### Screening crystals of four elements by Fermi velocity

We look for a crystal with a Fermi velocity of 2.98 ×10⁵ m/s within 0.10 ×10⁵ m/s among 15 crystals of four elements. Each candidate gets its own PW91 calculation in FLEUR MaX-R8.1. All structures were relaxed with PBEsol before these calculations.

The mean atomic mass is known beforehand for every candidate, as the table shows.

| candidate | mean atomic mass (u) |
|---|---|
| MnAlAgPt (F-43m) | 96 |
| MnAgPtSn (F-43m) | 119 |
| ZrHfGeN (R3m) | 89 |
| GaInAsN (Pmm2) | 68 |
| MnAgPtGe (F-43m) | 108 |
| CdAuPdPt (P2/m) | 153 |
| ScZrTaV (Pmm2) | 92 |
| TiAlCoCu (P4mm) | 49 |
| TiVSiGe (Pm) | 50 |
| GaSbAsN (Pmm2) | 70 |
| TaRuWMo (F-43m) | 140 |
| InBAsP (Pmm2) | 58 |
| TiRuCN (P3m1) | 44 |
| ScZrVMn (Pmmm) | 61 |
| AlCoNiRh (I-4m2) | 62 |

To choose candidates, we use a trend from earlier results: among crystals of four elements, a higher mean atomic mass mostly comes with a higher Fermi velocity.

1. First we compute MnAlAgPt and find a Fermi velocity of 6.34 ×10⁵ m/s.
2. Since the value is too high, we choose TiRuCN, with a lower mean atomic mass of 44 u, and obtain 2.95 ×10⁵ m/s.

With this the target 2.98 ×10⁵ m/s is reached, and this crystal is our answer. The search uses two runs.